**Which biaxial strain in the (0001) plane gives Cd4TeSe3 (P3m1) the right volume per atom**

At which biaxial strain in the (0001) plane does Cd4TeSe3 (P3m1) reach a volume per atom of 29.17 Å³, within 0.06 Å³? We answer that by running PET-OMAD-S calculations in UPET 0.3.1. The runs are limited to -2.4, -1.2, 0 and +1.2 %, with nothing in between.

At 0 %, the result is 29.62 Å³.
The value so far is too high, and we know that stretching a crystal usually gives it more volume. That points us to -1.2 %, which gives 29.21 Å³.
This result meets the target within the tolerance, and with two runs made, we're finished.